At which share of Si replaced by Ge does the shear modulus of Si (diamond) reach 61 GPa, within 1 GPa? I answer this with r2SCAN calculations in the unnamed code. The settings I can compute are limited to 0, 25, 50, 87.5 and 100 %.

I start at 0 % and obtain 69 GPa. My first run used the setting at one end of the range, and its result came out too high. That leaves only settings on one side, so I ran 25 % next, which gives 66 GPa. The linear estimate from the last two runs is about 67 %. I run the closest setting, 50 %, and get 64 GPa. From a straight line through the last two points, the target lies at roughly 88 %. I use 87.5 % and get 57 GPa. I found no setting that works. The target of 61 GPa lies between the results for 50 % and 87.5 %, which are neighbours in the list, yet both miss the tolerance. Closest: 50 %, with 64 GPa. Linear interpolation puts the target near 66 %.